**Finding a crystal with a chosen density of states near the Fermi level among films that contain titanium**

The aim is to find which of 8 films that contain titanium has a density of states near the Fermi level of 0.605 states/eV per atom, to within 0.010 states/eV per atom. The density of states near the Fermi level is calculated with PBEsol in VASP, one candidate at a time. Values of the mean nearest-neighbour distance for all candidates, obtained in earlier calculations, are collected in the table below.

```
candidate         crystal structure                    film  mean nearest-neighbour distance (Å)
HfTiN(100)                     Cmmm                  13.9 Å                                 2.11
ZrTi2N3(110)                 I4/mmm                   6.5 Å                                 2.07
TiWSi4(010)                    Amm2                  10.0 Å                                 2.52
TiTaMoSi2Ge(100)                  –  8 Å, Ti at the surface                                 2.61
Ti3CN2(100)                    C2/m                  13.5 Å                                 2.06
TiW(100)                       Cmmm                   9.4 Å                                 2.65
HfTiN2(110)                  P4/mmm                   4.4 Å                                 2.10
TiNbRu2(110)                Heusler                   8.7 Å                                 2.60
```

Previous work on films that contain titanium shows that a larger mean nearest-neighbour distance usually goes with a higher density of states near the Fermi level. Within films that contain titanium, this serves as a guide when choosing which candidate to calculate. The first candidate is TiW(100), with a density of states near the Fermi level of 1.402 states/eV per atom. The value is too high. A crystal with a smaller mean nearest-neighbour distance is taken next, Ti3CN2(100) (2.06 Å), and gives 0.339 states/eV per atom. That falls short, so the next candidate is HfTiN2(110), with a larger mean nearest-neighbour distance of 2.10 Å. The calculation gives 0.535 states/eV per atom. On a straight line through the two latest results, the target corresponds to a mean nearest-neighbour distance of about 2.11 Å. Among the remaining candidates HfTiN(100) is nearest, with 2.11 Å. Its value is 0.602 states/eV per atom. The search therefore ends here, after four runs, with this crystal as the answer.